Crystals of 5 elements: screening by effective electron mass

For 10 crystals of 5 elements, the question is which one has an effective electron mass of 1.20 mₑ within 0.04 mₑ. Runs use RPBE with SIESTA, one crystal at a time. All crystal structures are those relaxed with PBEsol before the present runs.

The following values of band gap come from earlier calculations on the candidates.

| candidate | structure | band gap (eV) |
|---|---|---|
| MgZnGeSnO6 | R3 | 2.559 |
| Mg3ZnSi2Sn2O12 | R3 | 3.276 |
| NaLiTaNbO6 | R3 | 3.152 |
| Y2ScAlIn4N8 | P3m1 | 1.052 |
| MgZn3Si2Sn2O12 | R3 | 2.814 |
| Mg6ScAl2GaO12 | Pm | 3.345 |
| KNaBi8I2O12 | Immm | 2.021 |
| MgZnSiSnO6 | R3 | 3.049 |
| MgCdGeSnO6 | R3 | 1.679 |
| Li4ZrTiSi2O10 | P4mm | 3.313 |

Within crystals of 5 elements, earlier data link a larger band gap with a larger effective electron mass in most cases. This guides the choice, and the rule is not applied beyond crystals of 5 elements.

A first calculation for Y2ScAlIn4N8 yields 0.19 mₑ.

Too low: the search moves to a larger band gap, choosing MgZnGeSnO6 (2.559 eV). The result is 0.26 mₑ.

This is too low, so a crystal with a larger band gap is next: Li4ZrTiSi2O10, with 3.313 eV. It gives 2.04 mₑ.

The last two results, joined by a straight line, point to a band gap of about 2.957 eV. Of the remaining crystals, MgZnSiSnO6 (3.049 eV) is nearest, with 0.30 mₑ.

A straight line through the last two results puts the target at a band gap of about 3.186 eV. NaLiTaNbO6 comes nearest among those left (3.152 eV) and gives 1.22 mₑ.

This matches the target of 1.20 mₑ within the tolerance, so the crystal is the one looked for.